The question addressed here is which of 10 crystals of space group Pmmm that contain oxygen reaches a lattice parameter a of 2.8855 Å, with a tolerance of 0.0500 Å. It is answered by calculating the lattice parameter a with r2SCAN+rVV10 in the unnamed plane-wave code, candidate by candidate. The following table lists the candidates together with their mean atomic mass, which is already known.

```
candidate   mean atomic mass (u)
BaSrHfSnO6                    62
SrHfSnPbO6                    69
ZrHfGe2O8                     45
TiGe3O8                       33
SiGe3O8                       31
SrHfTiPbO6                    62
ZrHfSn2O8                     53
Ge3SnO8                       39
ZrHfTi2O8                     41
ZrHfSi2O8                     38
```

Previous results for crystals of space group Pmmm that contain oxygen suggest that the lattice parameter a is mostly larger when the mean atomic mass is higher, and the candidates are chosen accordingly.

The search begins with Ge3SnO8, for which the calculated lattice parameter a is 2.9550 Å. With the value too high, ZrHfSi2O8 is chosen next for its lower mean atomic mass of 38 u. The calculation returns 2.9627 Å. For ZrHfSi2O8 the value moved in the wrong direction. This indicates that the mean atomic mass does not fully determine the result, and the search goes on. With the value too high, TiGe3O8 is chosen next for its lower mean atomic mass of 33 u. The calculation returns 2.8791 Å. This crystal therefore meets the target of 2.8855 Å within the tolerance and is the one sought.